# The volume per atom of crystals of space group C2/m and the choice of a candidate

Among 15 crystals of space group C2/m, one with a volume per atom of 9.2 Å³ to within 0.4 Å³ is sought. Each candidate in turn is calculated with PBE+U in VASP. The following table gives the known mean atomic mass of every candidate.

```json
[
  {"candidate": "V7AgO12", "mean atomic mass (u)": 32.82},
  {"candidate": "Ba2Mn3F10", "mean atomic mass (u)": 41.96},
  {"candidate": "Na2VMnO4", "mean atomic mass (u)": 26.98},
  {"candidate": "Cs2LiNi3F12", "mean atomic mass (u)": 37.60},
  {"candidate": "CsNaNiO2", "mean atomic mass (u)": 49.32},
  {"candidate": "Li3Ni2BiO6", "mean atomic mass (u)": 36.93},
  {"candidate": "Rb4Mn2NiO6", "mean atomic mass (u)": 46.65},
  {"candidate": "Rb2K2Mn3O6", "mean atomic mass (u)": 39.23},
  {"candidate": "Ba4TaVO8", "mean atomic mass (u)": 64.94},
  {"candidate": "Ni2Si2O7", "mean atomic mass (u)": 25.96},
  {"candidate": "Li3MnFe2O6", "mean atomic mass (u)": 23.62},
  {"candidate": "KMnCu2F7", "mean atomic mass (u)": 32.19},
  {"candidate": "V3MnHgO10", "mean atomic mass (u)": 37.89},
  {"candidate": "Li4TiNi3O8", "mean atomic mass (u)": 23.73},
  {"candidate": "Eu3CoSi2Ge", "mean atomic mass (u)": 91.94}
]
```

Since earlier results for crystals of space group C2/m mostly pair a higher mean atomic mass with a larger volume per atom, the candidates are chosen accordingly. First, Cs2LiNi3F12 is calculated. Its volume per atom comes out as 14.7 Å³. This is too high, so a crystal with a lower mean atomic mass comes next: Li3MnFe2O6, with a mean atomic mass of 23.62 u. It gives 9.4 Å³. The result agrees with 9.2 Å³ within the tolerance, which identifies this crystal as the one sought.